Which of the films with (110) faces has the wanted maximum atomic spin moment

Let us find, among 8 films with (110) faces, one whose maximum atomic spin moment is 1.8 μB within 0.1 μB. We calculate the candidates one by one with vdW-DF-cx in SIESTA. For each candidate, the mean nearest-neighbour distance is known from earlier calculations and is shown in the table.

| candidate | crystal structure | film | mean nearest-neighbour distance (Å) |
|---|---|---|---|
| NiPt(110) | P4/mmm | 9.5 Å | 2.58 |
| Co3Ni(110) | P4/mmm | 5.2 Å | 2.42 |
| FeCoPt2(110) | – | 8 Å, Co at the surface | 2.55 |
| FeNiPt2(110) | – | 8 Å, Ni at the surface | 2.54 |
| MnNi(110) | CsCl type | 10.3 Å | 2.45 |
| V2MnCo(110) | P4/mmm | 4.0 Å | 2.31 |
| FePt(110) | – | 8 Å, Fe at the surface | 2.63 |
| MnFePt2(110) | – | 8 Å, Mn at the surface | 2.65 |

Among films with (110) faces, a larger mean nearest-neighbour distance has mostly gone with a larger maximum atomic spin moment in earlier results, which tells us where to look.

The first candidate is FeNiPt2(110). Its maximum atomic spin moment comes out as 3.1 μB. Since the result exceeds the target, the next candidate has a smaller mean nearest-neighbour distance. This is MnNi(110) (2.45 Å), which gives 3.7 μB. The result for MnNi(110) moved away from the target, against the rule of thumb. So the mean nearest-neighbour distance is not all that counts here. Since the result exceeds the target, the next candidate has a smaller mean nearest-neighbour distance. This is V2MnCo(110) (2.31 Å), which gives 0.0 μB. A linear estimate from the last two results suggests a mean nearest-neighbour distance of roughly 2.38 Å. We take Co3Ni(110), whose mean nearest-neighbour distance of 2.42 Å is nearest, and get 1.8 μB. The calculation for Co3Ni(110) gives 1.8 μB, which meets the target of 1.8 μB. In all, the search needed four runs.